### Finding the pressure at which YInN2 (R-3m) reaches a chosen minimum direct gap

For YInN2 (R-3m), the question is what pressure gives a minimum direct gap of 1.721 eV, within 0.010 eV. Runs at different settings were calculated in CP2K with PBE. Only a fixed set of settings is available for the runs, namely 0, 1.5, 3 and 4.5 GPa.

A first run is made at 0 GPa, and it gives 1.652 eV.

Since the first result was too low and it came from the setting at the very end of the range, the search had to move in the only direction left. This led to 3 GPa, which gave 1.791 eV.

Following a straight line through the last two points, the target should be reached at about 1.5 GPa. At 1.5 GPa, the closest setting available, the result is 1.722 eV.

This meets the target of 1.721 eV within the tolerance, and the search ends.